The question is which of 13 crystals that contain tellurium reaches a bulk modulus of 42 GPa, to within 2 GPa. Each candidate is calculated in turn using SevenNet-l3i5 in SevenNet. For each candidate, the volume per atom was already available from earlier calculations:

\begin{tabular}{lrr}
\hline
candidate & structure & volume per atom (Å³) \\
\hline
CdGe2Te3 & P-3m1 & 27.6 \\
Zn2TeSe & P3m1 & 26.7 \\
PdPtTe4 & P2\_1/c & 25.1 \\
Mg6TeS5 & P3m1 & 24.8 \\
MgZnHg3Te5 & Cm & 34.9 \\
ZrAg2PbTe4 & Cmm2 & 36.3 \\
Sc6GaTe2 & P-62m & 22.8 \\
GeSnTe2 & P4/mmm & 30.2 \\
ZrCrAgTe4 & P2/m & 28.5 \\
CrFeTe2 & Pmma & 20.4 \\
Zn2TeSe & P-4m2 & 26.5 \\
MgZn2HgTe4 & I-42m & 32.5 \\
Mn3ZnCd2Te6 & P312 & 26.0 \\
\hline
\end{tabular}

The next candidate was chosen using a trend from earlier results for crystals that contain tellurium: a larger volume per atom mostly goes with a lower bulk modulus.

1. Sc6GaTe2 is calculated first, with a result of 72 GPa.
2. The result is above the target, so we choose a crystal with a larger volume per atom, namely MgZn2HgTe4 (32.5 Å³). It gives 39 GPa.
3. From a straight line through the last two results, the target should lie at a volume per atom of about 31.6 Å³. GeSnTe2, at 30.2 Å³, is the nearest of those left and gives 46 GPa.

From the results so far and the rule that guided the search, the wanted crystal should have a volume per atom between 30.2 Å³ and 32.5 Å³. None of the untried candidates lies in this range. The closest result was that of MgZn2HgTe4, with 39 GPa.